### The minimum direct gap of crystals that contain rubidium and the search for a target value

Search over 8 crystals that contain rubidium for a minimum direct gap of 1.11 eV within 0.20 eV. Method: AM05 in VASP 6.6.1, one candidate per run. The geometries come from an earlier relaxation with r2SCAN.

The mean atomic mass, already known, is listed for each candidate:

| candidate | structure | mean atomic mass (u) |
|---|---|---|
| RbKCa2F6 | Fm-3m | 31.9 |
| Rb2IBrO6 | R3m | 47.4 |
| Rb2KAlF6 | Fm-3m | 35.1 |
| Rb3W2Cl9 | P6_3/mmc | 67.4 |
| Rb2KAsF6 | Fm-3m | 39.9 |
| Rb2KInF6 | Fm-3m | 43.9 |
| Rb2KScF6 | Fm-3m | 36.9 |
| RbKNb2O6 | R3m | 40.6 |

Among crystals that contain rubidium, a higher mean atomic mass has mostly gone with a smaller minimum direct gap in earlier results, and the choice follows this.

The first run, for RbKNb2O6, gives 2.45 eV. Above the target, so a higher mean atomic mass is needed: Rb2IBrO6, at 47.4 u, gives 3.41 eV. Against the rule of thumb, Rb2IBrO6 lands further from the target. Mean atomic mass alone does not decide, and the search goes on. To come down, the search turns to a higher mean atomic mass: Rb3W2Cl9 (mean atomic mass 67.4 u) yields 1.25 eV. So this crystal is the one sought.